The goal is a volume per atom of 21.07 Å³ for MgSe (rock salt), give or take 0.04 Å³. The question is what biaxial strain in the plane normal to [001] gets there. We use r2SCAN calculations in the unnamed code to find out. Runs were possible at a fixed set of settings only. These were 0, +0.5, +1, +1.5, +2, +2.5 and +3 %.

The search begins at +0.5 %, with a result of 20.63 Å³. The search tries +1.5 % next and gets 20.92 Å³. The reason for this choice is simple. The value was too low, and stretching a crystal usually gives it more volume.

A linear estimate from the last two results points to about +2.02 %. We run the closest setting, +2 %, and get 21.07 Å³. The target is reached, and the search ends after three runs.